### Memo: which of the crystals that contain phosphorus meets the wanted estimated Vickers hardness

Goal: among 14 crystals that contain phosphorus, find one with an estimated Vickers hardness of 3.95 GPa within 0.20 GPa. The estimated Vickers hardness is computed with PET-OMat-S in UPET for one candidate after another.

Earlier calculations give the mean nearest-neighbour distance for each candidate, as follows.

| candidate | mean nearest-neighbour distance (Å) |
|---|---|
| Al6Sb3AsP2 (Cm) | 2.4828 |
| Ga3As2P (Imm2) | 2.4224 |
| Al3Ga2InP6 (P3m1) | 2.3997 |
| In4SbAsP2 (C2) | 2.6437 |
| Al2Ga3Sb3P2 (Cm) | 2.4870 |
| In6Sb5P (Pmm2) | 2.7776 |
| In5AsP3N (Imm2) | 2.4896 |
| GaIn4Sb3P2 (R3m) | 2.6517 |
| GaIn4Sb2P3 (Imm2) | 2.6300 |
| AlB2AsP2 (I-4m2) | 2.0965 |
| Ga2InP3 (P6_3mc) | 2.4160 |
| Al3GaB2As4P2 (Cm) | 2.2153 |
| Ga7Sb6P (R3m) | 2.6199 |
| Al2Ga2SbAs2P (Ama2) | 2.4747 |

Earlier results for crystals that contain phosphorus show that those with a larger mean nearest-neighbour distance mostly have a lower estimated Vickers hardness. This relation guides the choice among the candidates.

First run: Al2Ga2SbAs2P, giving 5.64 GPa. Above the target, so next comes Ga7Sb6P, whose mean nearest-neighbour distance is larger at 2.6199 Å. It gives 4.39 GPa. A straight line through the last two points gives a target mean nearest-neighbour distance of roughly 2.6710 Å. Among those left, GaIn4Sb3P2 is closest at 2.6517 Å, and its result is 3.32 GPa. Below the target, so next comes GaIn4Sb2P3, whose mean nearest-neighbour distance is smaller at 2.6300 Å. It gives 3.92 GPa. That is within tolerance of the target, so this is the crystal the search was for.